We seek the biaxial strain in the (10-10) plane at which Mg2SiO4 (P-3m1) has a maximum zone-centre phonon frequency without LO shift of 932.0 cm⁻¹, to within 5.0 cm⁻¹, and determine it with PBEsol calculations in the unnamed code. For this question the available settings are -3, -1.5, 0, +1.5 and +3 %, and the answer must be drawn from among them.

The search starts at 0 %, where the calculation gives 956.6 cm⁻¹. Since the value is too high and a single run gives no direction, a further run follows at -1.5 %. It gives 980.8 cm⁻¹. By a linear estimate from the two latest runs the target lies at about +1.5 %, so the next run is made at +1.5 %, the nearest setting available. It gives 932.5 cm⁻¹. The target of 932.0 cm⁻¹ is thus met within the tolerance, and the search ends.